# Screening crystals that contain zinc for a chosen reflectance at 589 nm

The task: find which of 8 crystals that contain zinc reaches a reflectance at 589 nm of 39.37 %, within 0.80 %, calculating one candidate at a time with HSE06 in VASP 6.6.1. Earlier calculations supply the following values of minimum direct gap:

```
candidate    structure  minimum direct gap (eV)
Mg5ZnO6          P-6m2                     4.60
Mg4ZnSnO6        P-3m1                     1.46
Mg4ZnHgAs4        P3m1                     0.82
ZnSiN2          Pna2_1                     5.19
ZnCuAgSiSe4        I-4                     1.47
ZnSnP2           I-42d                     1.71
Mg4ZnHgO6        P-3m1                     2.60
ZnS             P6_3mc                     3.32
```

In earlier results for crystals that contain zinc, minimum direct gap and reflectance at 589 nm mostly move in opposite directions, a larger minimum direct gap coming with lower values of reflectance at 589 nm. The next candidate is chosen accordingly. The search starts with ZnCuAgSiSe4: 21.95 %. The value is too low, so Mg4ZnHgAs4 is tried next for its smaller minimum direct gap of 0.82 eV. It gives 38.90 %. This is the crystal that was looked for, and the search ends.